**Maximum zone-centre phonon frequency without LO shift of crystals of space group P6_3/mmc: screening for a target value**

Target: maximum zone-centre phonon frequency without LO shift of 214.23 cm⁻¹, within 20.00 cm⁻¹, among 11 crystals of space group P6_3/mmc. Method PET-OMat-S+D3(BJ), program UPET 0.3.1, one candidate per run.

The table below lists the volume per atom for each candidate, as obtained in earlier calculations.

```json
[
  {"candidate": "CuScO2", "volume per atom (Å³)": 12.740},
  {"candidate": "CaReH9", "volume per atom (Å³)": 7.970},
  {"candidate": "NaBeBi", "volume per atom (Å³)": 23.481},
  {"candidate": "WS2", "volume per atom (Å³)": 17.633},
  {"candidate": "GaS", "volume per atom (Å³)": 21.463},
  {"candidate": "KZnP", "volume per atom (Å³)": 23.753},
  {"candidate": "InTe", "volume per atom (Å³)": 35.430},
  {"candidate": "AlS", "volume per atom (Å³)": 21.204},
  {"candidate": "MoS2", "volume per atom (Å³)": 17.482},
  {"candidate": "InSe", "volume per atom (Å³)": 29.532},
  {"candidate": "LiNbO2", "volume per atom (Å³)": 9.511}
]
```

Previous results show that, for crystals of space group P6_3/mmc, the volumes per atom and maximum zone-centre phonon frequencies without LO shift mostly move in opposite directions: a larger volume per atom goes with a lower maximum zone-centre phonon frequency without LO shift. The choice was made accordingly.

For AlS, taken first, the maximum zone-centre phonon frequency without LO shift is found to be 498.23 cm⁻¹.

The value exceeds the target. A larger volume per atom is chosen, that of KZnP (23.753 Å³), giving 325.62 cm⁻¹.

Above target, hence a candidate with a larger volume per atom: InSe (volume per atom 29.532 Å³) gives 221.30 cm⁻¹.

This matches the target within the tolerance, and the search ends with this crystal.